Which of 14 crystals that contain aluminium has a Young's modulus of 213 GPa, within 9 GPa? We calculate the Young's modulus one candidate at a time with SevenNet-0 in SevenNet 0.13.0. Previously calculated mean nearest-neighbour distances of the candidates are given below.

| candidate | structure | mean nearest-neighbour distance (Å) |
|---|---|---|
| Ti3TaAl6Ni2 | P2/m | 2.5906 |
| Zn2Al3InO8 | R-3m | 1.9672 |
| ZrAlMo4N6 | P-3m1 | 2.1603 |
| AlGaInN3 | Cc | 1.9599 |
| AlIn4Sb5 | I-4 | 2.7939 |
| SmMn2AlAs | I4mm | 2.5625 |
| ZnAl3FeNi3 | P4mm | 2.4742 |
| Sc2Al2SiC2 | R3m | 2.1906 |
| AlIn3O6 | R3 | 2.0207 |
| AlN | wurtzite | 1.9011 |
| CdAl2O4 | Cmcm | 1.9693 |
| AlGaInSb3 | P1 | 2.7266 |
| Mg4ScAlO7 | P6_3/mmc | 1.9675 |
| Al5B3N8 | Pm | 1.6961 |

For crystals that contain aluminium, earlier results link a larger mean nearest-neighbour distance mostly to a lower Young's modulus. This guides the selection.

The first candidate, CdAl2O4, gives 164 GPa.

To raise the result, the next candidate has a smaller mean nearest-neighbour distance: AlN at 1.9011 Å, yielding 259 GPa.

Linear estimation suggests a mean nearest-neighbour distance of about 1.9341 Å. Among those left, AlGaInN3 (1.9599 Å) is closest, with a result of 213 GPa.

This crystal is the one sought, and the search ends.